For NbVSiC (R3m), which biaxial strain in the (0001) plane gives a density of 5.909 g/cm³, within 0.004 g/cm³? We answer this with calculations in GPAW, using PBE. Only the settings -1.5, -1, -0.5 and 0 % are available for calculation.

At 0 %, the starting point, the result is 5.878 g/cm³. As things stand the result is too low. We know that stretching a crystal usually lowers its density, and this points towards -0.5 %. That setting gives 5.907 g/cm³. That is close enough to the target to count, and the search ends here.